Target: a band gap of 0.638 eV, within 0.060 eV, among 8 crystals that contain hydrogen. Each candidate is calculated in turn using PBEsol in CP2K 2026.2. Each structure had first been relaxed with r2SCAN+D3(BJ). The table gives the known mean atomic mass for every candidate.

| candidate | structure | mean atomic mass (u) |
|---|---|---|
| PH2SeC8F3 | P-1 | 17.7 |
| TeH3C4 | P2_1/c | 22.3 |
| PTeH2C8F3 | P-1 | 20.9 |
| Au5HCl4 | I4/mmm | 112.8 |
| PtH12C12N2Cl4 | P-1 | 16.8 |
| PH2C8SF3 | P-1 | 14.5 |
| H3Se2C4NO | P-1 | 21.7 |
| Au5HBr4 | I4/mmm | 130.5 |

Earlier results for crystals that contain hydrogen show that those with a higher mean atomic mass mostly have a smaller band gap, which guides the choice.

1. Candidate one is PH2SeC8F3: 1.348 eV.
2. As the value is above the target, Au5HCl4 is chosen next for its higher mean atomic mass of 112.8 u. It yields 0.000 eV.
3. As the value is below the target, H3Se2C4NO is chosen next for its lower mean atomic mass of 21.7 u. It yields 0.647 eV.

This crystal is the one sought, and the search ends.